Among 10 crystals of space group I-4, a crystal with a band gap of 1.0 eV, within 0.1 eV, was sought. The band gap was calculated for one candidate at a time with PBEsol in GPAW 26.7.0. The candidates and their known values of mean atomic mass are given in the table below.

| candidate | mean atomic mass (u) |
|---|---|
| AlAg2BS4 | 47.7 |
| CaCu2PbSe4 | 86.3 |
| Si4PbC5 | 38.0 |
| SrCaHfTaO6 | 58.3 |
| MgAg2SnS4 | 60.9 |
| AlGaCdTe4 | 102.8 |
| NaSrLiGeS4 | 39.8 |
| Al4SbAs2P | 51.3 |
| B2AsPO8 | 21.3 |
| ZnAl2S4 | 35.4 |

The choice of candidates relied on earlier results for crystals of space group I-4, in which the band gap is mostly smaller where the mean atomic mass is higher.

Starting with ZnAl2S4, the band gap comes out as 3.1 eV. To lower the result, a candidate with a higher mean atomic mass was selected: MgAg2SnS4, with 60.9 u. It gives 0.7 eV. Connecting the last two results by a straight line gives a mean atomic mass of about 57.7 u for the target. The next candidate, SrCaHfTaO6 (58.3 u), gives 0.0 eV. The result for SrCaHfTaO6 moved away from the target, contrary to the rule of thumb, so the mean atomic mass alone does not determine the outcome. The search was continued. To raise the result, a candidate with a lower mean atomic mass was selected: NaSrLiGeS4, with 39.8 u. It gives 2.3 eV. A straight line through the last two results puts the target at a mean atomic mass of about 50.3 u. Of the remaining candidates, Al4SbAs2P (51.3 u) comes nearest and gives 1.0 eV. With 1.0 eV, Al4SbAs2P satisfies the target of 1.0 eV. In total, five runs were made.